# Matching a desired volume per atom within crystals of space group R-3

Which of 10 crystals of space group R-3 has a volume per atom of 8.892 Å³, within 0.200 Å³? Candidates are calculated one at a time with PBE in CP2K 2026.2. For all candidates, the mean atomic mass is known in advance, as listed below.

| candidate | mean atomic mass (u) |
|---|---|
| Na2MoSiO6 | 27 |
| LaAlO3 | 43 |
| TaPb2BiO6 | 90 |
| Li8HfO6 | 22 |
| TiFeO3 | 30 |
| In2O3 | 56 |
| AlGaO3 | 29 |
| LiTaF3 | 49 |
| CdSnO3 | 56 |
| Li2NbBiO6 | 41 |

For crystals of space group R-3, earlier results link the mean atomic mass to the volume per atom. Those with a higher mean atomic mass mostly have a larger volume per atom. The search makes use of this trend.

1. The first candidate is AlGaO3, with a volume per atom of 9.452 Å³.
2. This result is too high, so the next candidate should have a lower mean atomic mass. It is Li8HfO6, with a mean atomic mass of 22 u, and gives 8.989 Å³.

The search ends with Li8HfO6, whose value of 8.989 Å³ meets the target. This required two runs.